Among 11 crystals of space group R3m that contain phosphorus, one with a formation energy of -0.40 eV/atom (tolerance 0.02 eV/atom) is sought. The formation energy is calculated candidate by candidate using PBE in Quantum ESPRESSO 7.5.

Known values of mean atomic mass for the candidates are as follows.

| candidate | mean atomic mass (u) |
|---|---|
| Al4In3As3P4 | 57.22 |
| Ga4InAs2P3 | 63.65 |
| CdSnSbP | 95.96 |
| Al3In2As3P2 | 59.73 |
| CsScPBr | 72.19 |
| Al5AsP4 | 33.37 |
| GaIn4Sb3P2 | 95.62 |
| Ga2In5As3P4 | 75.87 |
| Ga7SbAs2P4 | 63.11 |
| Al4InP5 | 37.76 |
| AlGaIn2As3P | 72.76 |

The choice is guided by earlier results for crystals of space group R3m that contain phosphorus: in these, the formation energy is mostly higher where the mean atomic mass is higher. First, Al5AsP4 is calculated: -0.60 eV/atom. This is too low, so a crystal with a higher mean atomic mass is tried next: Al4InP5, whose mean atomic mass is 37.76 u. It gives -0.54 eV/atom. The value is below the target. The next candidate has a higher mean atomic mass: Al4In3As3P4, at 57.22 u, which gives -0.39 eV/atom. That matches the target of -0.40 eV/atom, and the search stops after three runs.